# Which of the crystals of space group P-4m2 that contain selenium has the wanted minimum optical phonon frequency?

Which of 11 crystals of space group P-4m2 that contain selenium has a minimum optical phonon frequency of 38 cm⁻¹, within 1 cm⁻¹? We calculate the minimum optical phonon frequency for one candidate at a time with r2SCAN in GPAW. The mean atomic mass is already known for each candidate and is listed below.

| candidate | mean atomic mass (u) |
|---|---|
| Zn3HgSe4 | 89.1 |
| Li2CrSe2 | 44.8 |
| MgZn3Se4 | 67.0 |
| ZnHgSe2 | 106.0 |
| KInSe2 | 78.0 |
| InAgSe2 | 95.2 |
| ZnCdSe2 | 83.9 |
| LiInSe2 | 69.9 |
| HgCdSe2 | 117.7 |
| CsKMgSe2 | 70.9 |
| InCuSe2 | 84.1 |

For crystals of space group P-4m2 that contain selenium, a higher mean atomic mass has mostly gone along with a lower minimum optical phonon frequency in earlier results. That trend guides which candidate to try. The search opens with HgCdSe2, and its minimum optical phonon frequency is 21 cm⁻¹. The last result is too low, which points to a crystal with a lower mean atomic mass. For ZnHgSe2, with 106.0 u, we get 31 cm⁻¹. A straight line through the last two results puts the target at a mean atomic mass of about 97.8 u. Of the remaining candidates, InAgSe2 (95.2 u) comes closest, and it gives 32 cm⁻¹. Too low, so a lower mean atomic mass is called for. The next choice is Zn3HgSe4, at 89.1 u, and it yields 27 cm⁻¹. Here the trend fails: Zn3HgSe4 lands further from the target, so factors other than the mean atomic mass must play a part. The search goes on. With the result below the target, we try KInSe2, whose mean atomic mass of 78.0 u is lower. Its result is 38 cm⁻¹. It therefore matches the target of 38 cm⁻¹, and the search is complete.